Using PBEsol in VASP, we will search for the biaxial strain in the (110) plane at which the volume per atom of Rb2SnBr6 (Fm-3m) comes to 32.783 Å³, allowing a deviation of 0.100 Å³. Keep in mind that runs can only be done at the following settings: -1.5, 0, +1.5 and +3 %.

Our first try is at 0 %, and it gives 33.336 Å³. So far the value is too high. Since stretching a crystal usually gives it more volume, the next setting should lie on the side this points to, so we try −1.5 %. It gives 32.725 Å³. Here the result matches the target of 32.783 Å³ within the tolerance, and the search ends.